Searching films with (11-20) faces for a crystal with the electron affinity I need

Here 11 films with (11-20) faces are screened for an electron affinity of 4.200 eV, with a tolerance of 0.080 eV, by calculating one candidate after the other with r2SCAN in GPAW.

Earlier calculations already give the band gap for every candidate, as listed here:

\begin{tabular}{lrrr}
\hline
candidate & crystal structure & film & band gap (eV) \\
\hline
Zn2TeSe(11-20) & P3m1 & 8.4 Å & 2.446 \\
Al2InPN2(11-20) & P3m1 & 6.9 Å & 0.817 \\
KBrO3(11-20) & R3m & 8.9 Å & 4.592 \\
MgS2(11-20) & R-3m & 9.8 Å & 1.435 \\
ZnCd2TeSe2(11-20) & P3m1 & 6.6 Å & 1.915 \\
AlBN2(11-20) & R3m & 5.7 Å & 3.208 \\
KIO3(11-20) & R3m & 6.2 Å & 3.889 \\
Cd2TeSe(11-20) & P3m1 & 8.9 Å & 1.909 \\
Li2S(11-20) & P6\_3/mmc & 9.7 Å & 3.756 \\
YH2Cl(11-20) & P6/mmm & 7.6 Å & 2.296 \\
ZnBeCdSe3(11-20) & P3m1 & 4.0 Å & 2.947 \\
\hline
\end{tabular}

The choice of candidates is guided by earlier results for films with (11-20) faces, in which a larger band gap has mostly gone together with a smaller electron affinity.

First up is KIO3(11-20), with a result of 2.557 eV.

The value falls short, so the next choice is MgS2(11-20), whose band gap of 1.435 eV is smaller. Its result is 3.747 eV.

The last two results, joined by a straight line, suggest a band gap of about 0.501 eV. That makes Al2InPN2(11-20) the next choice, with 0.817 eV, and it returns 4.320 eV.

Unfortunately this one ends without a hit. Every result so far, read together with the rule that steered the search, points to a band gap between 0.817 eV and 1.435 eV, and none of the candidates we haven't tried yet lies in that range. For the record, Al2InPN2(11-20) came closest to 4.200 eV with 4.320 eV.